# Point defects in crystals that contain molybdenum screened for a target change in volume per atom

This memo describes a search among 12 point defects in crystals that contain molybdenum for a crystal whose change in volume per atom is 1.64 %, within 0.20 %. Each candidate is calculated in turn with PBE+D3(BJ) in VASP.

Earlier calculations give the distance to the site's neighbours of each candidate, as listed below.

```
candidate   crystal structure                                                               defect  mean distance to neighbours (Å)
WMo3Se2S6                P3m1                                           Bi-doped, cell of 36 atoms                            2.899
ReMo3Se3S5                 Pm                                            P-doped, cell of 24 atoms                            2.427
MoSnSe2S2                P3m1                                           Nb-doped, cell of 24 atoms                            2.511
TaMoSe4                 P-6m2                                           Nb-doped, cell of 24 atoms                            2.585
WMoSe2S2                 P3m1  I-doped, +1.5% biaxial strain in the (0001) plane, cell of 24 atoms                            2.764
MoSnS4                  P-6m2   Sc-doped, −2% biaxial strain in the (0001) plane, cell of 24 atoms                            2.512
W3MoSe3S5                  Cm                                           Bi-doped, cell of 24 atoms                            2.866
MoPI                   P6_3mc                                                               25% Se                            2.549
Mo2TeSe3                 P3m1                                            V-doped, cell of 24 atoms                            2.567
TiMoSe4                 P-6m2                                                               25% As                            2.530
MoSeS                    C2/m                                           Te-doped, cell of 24 atoms                            2.691
NbWMo2S8                 Pmm2                                            P-doped, cell of 24 atoms                            2.433
```

In earlier results for point defects in crystals that contain molybdenum, the distance to the site's neighbours and the change in volume per atom mostly rise together, so that a larger distance to the site's neighbours tends to mean a larger change in volume per atom. The candidates are picked with this in mind.

We start with Nb-doped TaMoSe4, which gives -0.12 %. The result is below the target. We therefore move to a crystal with a larger distance to the site's neighbours, namely I-doped WMoSe2S2 (2.764 Å), which gives 1.69 %. This crystal meets the requirement, and the search ends here.